One at a time, 14 crystals of space group Fm-3m are calculated with PBEsol in the unnamed plane-wave code until one shows a longitudinal speed of sound of 4.718 km/s, within 0.200 km/s.

The following table gives the known mean atomic mass of each candidate.

| candidate | mean atomic mass (u) |
|---|---|
| LiPt7 | 171.56 |
| Ba2TiTaO6 | 59.95 |
| Ba2TiSiO6 | 44.66 |
| KLiTa2O6 | 50.39 |
| Ba2AlOsS6 | 68.42 |
| BaSrHf2O6 | 67.79 |
| Ba3Sr | 124.90 |
| Ca6PbBiN2 | 68.47 |
| Ba2TaGaO6 | 62.13 |
| Cs2SnBr6 | 95.99 |
| K2MgZnF6 | 28.19 |
| TiSnPb2O6 | 67.70 |
| K2TaSbO6 | 47.69 |
| MgMnF6 | 24.15 |

Earlier results for crystals of space group Fm-3m show that those with a higher mean atomic mass mostly have a lower longitudinal speed of sound, which guides the choice among these candidates. The search starts with Ba2TiSiO6, which gives 7.476 km/s. That is too high, so a crystal with a higher mean atomic mass comes next: Ba3Sr, whose mean atomic mass is 124.90 u. It gives 2.221 km/s. Taking a straight line through the last two results, a mean atomic mass of about 86.77 u should meet the target. This makes Cs2SnBr6, at 95.99 u, the next choice, and it gives 2.056 km/s. With Cs2SnBr6, the result moved further from the target, against the guide, so the mean atomic mass alone does not settle the matter. The search goes on. With the result below the target, K2TaSbO6 is chosen for its lower mean atomic mass of 47.69 u. It gives 7.417 km/s. On a straight line through the two latest results, the target lies near a mean atomic mass of 72.01 u. Among the remaining candidates, Ca6PbBiN2 (68.47 u) is closest and yields 4.815 km/s. The crystal thus meets the target within the tolerance, and the search ended.